## How a crystal with a target minimum direct gap is picked out from films with (100) faces

The question is which of 13 films with (100) faces has a minimum direct gap of 1.55 eV, within 0.10 eV. It is answered by calculating the minimum direct gap of the candidates one by one, with PBEsol in VASP 6.6.1.

The table below gives the mean nearest-neighbour distance for each candidate, as obtained in earlier calculations.

```
candidate        crystal structure                     film  mean nearest-neighbour distance (Å)
Sc5InN6(100)                  C2/m                    9.6 Å                               2.1110
YNbO4(100)                    P2_1                   10.2 Å                               1.9872
Mg5ZnO6(100)                  C2/m                   19.0 Å                               2.1000
SrCaTi2O6(100)               I-42m                   10.8 Å                               1.9765
Sb2PClO(100)                P4/nmm                    7.8 Å                               2.3949
SnPb2TeSe2(100)               Immm                    8.7 Å                               2.8582
Al2GaP3(100)                  Imm2                    7.7 Å                               2.3331
AlGa3O6(100)                     –  12 Å, Al at the surface                               1.8563
CdPb3Te4(100)                 C2/m                   14.6 Å                               2.9801
MgPbO2(100)                 P4/nmm                    6.0 Å                               2.1197
MgZn2O3(100)                    C2                    4.8 Å                               1.8939
Al4GaSb5(100)                 Imm2                    4.4 Å                               2.6175
Na2MgCl4(100)                 Pbam                   10.3 Å                               2.5427
```

The choice of candidates can be guided by earlier results for films with (100) faces. In those, the minimum direct gap was mostly smaller when the mean nearest-neighbour distance was larger. The calculation is first made for Sb2PClO(100), giving 0.63 eV. This result is too low, so a crystal with a smaller mean nearest-neighbour distance is chosen next: Mg5ZnO6(100), whose mean nearest-neighbour distance is 2.1000 Å. It gives 3.34 eV. The next candidate is chosen with a straight line through the last two results, which meets the target at a mean nearest-neighbour distance of about 2.2948 Å. This is closest to Al2GaP3(100) (2.3331 Å), which gives 1.50 eV. This result lies within the tolerance, and the search among the crystals is stopped here after three runs.